The question is which pressure brings the change in volume per atom of Zn2InCuSe4 (I-42m) to −3.3 % within 0.1 %. It is answered by runs with PBE in VASP 6.6.1. Results can be obtained at 0.5, 1, 1.5 and 2 GPa only.

The search begins at 0.5 GPa, which gives −0.9 %. At the extreme setting of the first run, the value is too high. This leaves settings on one side only. The search moves to 1.5 GPa. It gives −2.5 %.

Joined by a straight line, the last two runs reach the target at about 2.00 GPa. So the next run is at 2 GPa, the nearest setting available. It gives −3.3 %. This is within the tolerance. The search ends.